It was to be found at which shear strain between [100] and [001] the minimum direct gap of GaAlAs2 (P-4m2) comes to 1.796 eV, within 0.010 eV. For this, calculations were run with G0W0@PBE in VASP. The crystal structures had been relaxed with PBEsol before these calculations were made. The settings at which runs are possible are limited to 0, +1.8, +3.6 and +5.4 %.

A value of 1.654 eV was obtained from the first run, at +3.6 %.

Too low a value was obtained, and one run does not show which way to go. A second run at +5.4 % gave 1.563 eV.

A linear estimate from the last two runs puts the target at about +0.8 %, so the nearest setting available, 0 %, was used next. It gave 1.794 eV.

With this result the target of 1.796 eV is reached within the tolerance, and the search was ended after three runs.